## Finding a crystal with a chosen band gap among crystals that contain phosphorus

Question: which of 16 crystals that contain phosphorus reaches a band gap of 0.980 eV, within 0.200 eV? I answer it one calculation at a time, with PBE in ABINIT 10.8.3. All structures had been relaxed with LDA first.

I already have the mean atomic mass for each candidate. It is listed here:

| candidate | structure | mean atomic mass (u) |
|---|---|---|
| B3SbAsP | Imm2 | 43.3 |
| Al3AsPN | P3m1 | 33.5 |
| In3SbAsP | Imm2 | 95.4 |
| AlGaP2O8 | C2 | 23.9 |
| Ga3SbAsP | Imm2 | 72.8 |
| In2AsP | P3m1 | 83.9 |
| B3AsPN | P3m1 | 25.4 |
| Al3SbAsP | Imm2 | 51.4 |
| Ga3AsPN | P3m1 | 54.8 |
| In3AsP2 | P6_3mc | 80.2 |
| AlPO4 | C222_1 | 20.3 |
| AlB3P4 | P-43m | 22.9 |
| RbGaCuP2 | P-4m2 | 56.1 |
| In3AsPN | P3m1 | 77.4 |
| Al2Ga2InP5 | Imm2 | 46.3 |
| GaPO4 | C222_1 | 27.4 |

I rely on a trend seen in earlier results for crystals that contain phosphorus: a higher mean atomic mass usually means a smaller band gap.

1. I begin with Ga3SbAsP and get a band gap of 0.462 eV.
2. That is below the target. Next is RbGaCuP2, with a lower mean atomic mass of 56.1 u. Result: 0.000 eV.
3. The rule of thumb fails for RbGaCuP2: its result moved away from the target. The mean atomic mass alone is not enough. I continue. As the result is too low, B3SbAsP is taken next, its mean atomic mass of 43.3 u being lower. The calculation gives 0.517 eV.
4. The last two results, joined by a straight line, point to a mean atomic mass of about 31.8 u. I pick Al3AsPN, at 33.5 u, and get 0.000 eV.
5. Al3AsPN went the wrong way, contrary to the rule of thumb. The mean atomic mass does not decide everything. The search goes on. Because the result is too low, AlB3P4 is calculated next. Its mean atomic mass of 22.9 u is lower, and it yields 0.889 eV.

This crystal fits, which ends the search.